Out of 14 crystals that contain hafnium, which has a volume per atom of 11.1 Å³, within 0.5 Å³? I computed candidates one after another with optB88-vdW in SIESTA.

The table gives the mean atomic mass, known beforehand for all candidates.

| candidate | structure | mean atomic mass (u) |
|---|---|---|
| KLaHfTiO6 | Pmm2 | 50.04 |
| Sr2HfSnO6 | P4/mmm | 56.84 |
| Ba2HfPbO6 | Fm-3m | 75.63 |
| HfTi3Si8 | Amm2 | 45.56 |
| ZrHfO4 | C2/m | 55.62 |
| Zr2Hf2AsC3 | R-3m | 81.30 |
| HfSnS4 | P-3m1 | 70.91 |
| HfSe2 | P6_3/mmc | 112.14 |
| HfNbSi2C4 | P3m1 | 46.95 |
| Hf2TeS3 | P3m1 | 96.79 |
| Hf2GeN4 | Pm | 69.38 |
| Ba3HfTi2O9 | P-3m1 | 55.35 |
| HfTi3O8 | C2/m | 37.51 |
| HfTiO4 | I4_1/a | 48.39 |

Going by past results for crystals that contain hafnium, those with a higher mean atomic mass mostly show a larger volume per atom, and the candidate is chosen accordingly. Starting with Hf2TeS3: 24.7 Å³. Above the target. A lower mean atomic mass is tried with HfTi3Si8 (45.56 u), which gives 15.3 Å³. Too high. A lower mean atomic mass should help, so HfTi3O8 (37.51 u) comes next and yields 11.1 Å³. It matches 11.1 Å³, which ends the search after three runs.